This section seeks the biaxial strain in the (001) plane at which TiMoSi3Ge (C2) attains a volume per atom of 14.48 Å³, to within 0.02 Å³, using RPBE as implemented in SIESTA. Calculations are available only at -2.25, -1.5, -0.75 and 0 %, so the answer can be given only in terms of these settings.

Starting at 0 %, the first run returns 14.64 Å³.

The value obtained so far is too high, and since stretching a crystal usually gives it more volume, the next run was placed at -1.5 %, which gave 14.33 Å³.

From a straight line through the last two results, the target should be reached at about -0.77 %, and the run at the nearest available setting, -0.75 %, yields 14.48 Å³.

This falls within the tolerance around the target of 14.48 Å³, so the search closes after three runs.